Biaxial strain in the (11-20) plane as a control parameter for the volume per atom of ZnS (P6_3mc)

The target is a volume per atom of 19.369 Å³ for ZnS (P6_3mc), within 0.030 Å³. The corresponding biaxial strain in the (11-20) plane is located by a sequence of PBEsol calculations in GPAW. The available runs are restricted to -0.8, 0, +0.8 and +1.6 %, and no intermediate settings can be computed.

A first calculation at 0 % gives 19.196 Å³.

The current value is too low. It is known that stretching a crystal usually gives it more volume. The search therefore moves to +0.8 %, which yields 19.376 Å³. Since this is within the tolerance, the search terminates here, having required two runs.